Goal: a band gap of 1.16 eV for SrBi2O6 (P-31m), within 0.01 eV, by varying the strain along [11-20] under uniaxial stress. All runs use LDA in FLEUR. Crystal structures come from a prior relaxation with r2SCAN. Runs are possible only at 0, +1, +2 and +3 %.

Starting at 0 %, the result is 1.20 eV.

The first run was made at an end of the range, and its value exceeds the target. This leaves settings on one side only, and +1 %, run next, gives 1.16 eV.

This meets the target 1.16 eV within the tolerance. The search ends here, after two runs.